This section determines, by calculation with PBE in VASP, the biaxial strain in the (0001) plane that gives K4NaCl5 (R-3m) a minimum direct gap of 5.01 eV to within 0.01 eV. At settings other than -1.2, 0, +1.2 and +2.4 %, no runs could be done.

At 0 %, the first calculation yields 4.95 eV. This value is too low. Since a single run does not indicate in which direction to proceed, a second run is made at -1.2 %. It gives 5.02 eV.

Since this value satisfies the tolerance, the search terminates after two runs. A value of exactly 5.01 eV corresponds, by interpolation, to about -1.03 %.